# Band gap across crystals of four elements: finding a suitable candidate

Among 10 crystals of four elements, we want the one whose band gap lies within 0.1 eV of 1.6 eV. We calculate the band gap for one candidate at a time with LDA, using FLEUR. Structural relaxation was done separately, with PBEsol, ahead of the calculations reported here. For each candidate the mean atomic mass is known in advance. The values are as follows.

| candidate | mean atomic mass (u) |
|---|---|
| Cs2LiGaCl6 (R-3m) | 55.5 |
| HfTiPb2O6 (P4/mmm) | 73.7 |
| MnFeNi3Pd3 (Amm2) | 75.8 |
| Ni2PtIrSi4 (Pm) | 77.1 |
| NaLiHgTe2 (P-4m2) | 97.1 |
| InAgAuSb (P3m1) | 135.4 |
| LiLaSO (P4/nmm) | 48.5 |
| Na2Ag2TeSe (P4/nmm) | 78.0 |
| BeCdTeSe (R3m) | 82.0 |
| LaYAl2O6 (P4/mmm) | 37.8 |

In earlier results for crystals of four elements, candidates with a higher mean atomic mass mostly showed a smaller band gap. That trend guides the selection here.

First up is MnFeNi3Pd3, with a calculated band gap of 0.0 eV. To bring the value up toward the target, we try a lower mean atomic mass. LiLaSO, at 48.5 u, gives 3.0 eV. A straight line through the last two results suggests a mean atomic mass near 61.2 u. Cs2LiGaCl6, at 55.5 u, is the nearest remaining candidate and yields 2.9 eV. Too high. We move to a crystal with a higher mean atomic mass, namely HfTiPb2O6 (73.7 u), which gives 1.6 eV. This crystal meets the target of 1.6 eV within the tolerance, so it is the one we were looking for, found after four runs.